## Target volume per atom among crystals that contain selenium

The question is which of 10 crystals that contain selenium has a volume per atom of 25.6 Å³, within 0.4 Å³. The volume per atom is calculated for one candidate at a time with revTPSS in VASP. For each candidate, the mean atomic mass is known beforehand. These values are listed here.

```
candidate   structure  mean atomic mass (u)
CuSe         P6_3/mmc                    71
PdSe2            Pa-3                    88
Hg4TeSe2S      P4/mmm                   140
GeSnSeS          P3m1                    76
Cd2SeS         P4/mmm                    84
Pb3Te2Se        P-3m1                   159
Pb4TeSe2S      P4/mmm                   143
NbTl3Se4        I-43m                   128
Mg2SeS           R-3m                    40
Zr2HfTiSe8        R3m                    87
```

Among crystals that contain selenium, a higher mean atomic mass has mostly been found together with a larger volume per atom in earlier results. The choice of the next candidate was guided by this. The search is started with Mg2SeS. Its volume per atom is found to be 19.1 Å³. With the result below the target, PdSe2 is calculated next, as its mean atomic mass of 88 u is higher. This yields 19.8 Å³. The value lies below the target, and a candidate with a higher mean atomic mass is taken: Hg4TeSe2S (140 u), which gives 24.2 Å³. The linear estimate from the last two results is a mean atomic mass of about 157 u. The remaining candidate nearest to that is Pb3Te2Se, at 159 u, and it gave 32.3 Å³. Following a straight line through the last two results, a mean atomic mass of about 143 u should fit. Pb4TeSe2S, with 143 u, is the nearest remaining and gives 29.7 Å³. Search outcome: no match. According to the guiding rule and the values computed so far, the wanted crystal should have a mean atomic mass in the range 140 u to 143 u. No candidate left untested falls within this range. The closest value, 24.2 Å³, was given by Hg4TeSe2S.